**How the biaxial strain in the (11-20) plane controls the mean nearest-neighbour distance of SiGe (R3m)**

The question is this. At which biaxial strain in the (11-20) plane does the mean nearest-neighbour distance of SiGe (R3m) reach 2.3990 Å, within 0.0009 Å? Calculations with Tersoff in LAMMPS 22 Jul 2025 will answer it. Only the settings -0.5, 0, +0.5 and +1 % can be computed. Values between them are not available.

The first setting is 0 %. It gives 2.3885 Å.

So far the result is too low. It is known that stretching a crystal usually moves its atoms apart. The search therefore moves to +1 %. The value there is 2.3987 Å.

The result is close enough to 2.3990 Å. The search is complete after two runs.